Li9BiSb2 (Immm): volume per atom against biaxial strain in the (001) plane

The task is to find the biaxial strain in the (001) plane for which the volume per atom of Li9BiSb2 (Immm) equals 17.833 Å³, allowing 0.050 Å³. Runs are done with r2SCAN in the unnamed code. The available settings are -1.5, -0.75, 0, +0.75 and +1.5 %. No runs are possible between or beyond them.

The first calculation, at -1.5 %, comes out at 17.443 Å³.
As the value is too low and stretching a crystal usually gives it more volume, the search moves to 0 %. This gives 17.938 Å³.
The target lies between the results at -1.5 % and 0 %, so next run at -0.75 %, between the two: 17.690 Å³.
The target of 17.833 Å³ lies between the results of the neighbouring settings -0.75 % and 0 %. Both fall outside tolerance, so the search stops here. 0 % is the nearer, at 17.938 Å³. A straight line between them meets the target at roughly -0.32 %.

The table below gives every run, in the order carried out.

| strain (%) | volume per atom (Å³) |
|---|---|
| -1.5 | 17.443 |
| 0 | 17.938 |
| -0.75 | 17.690 |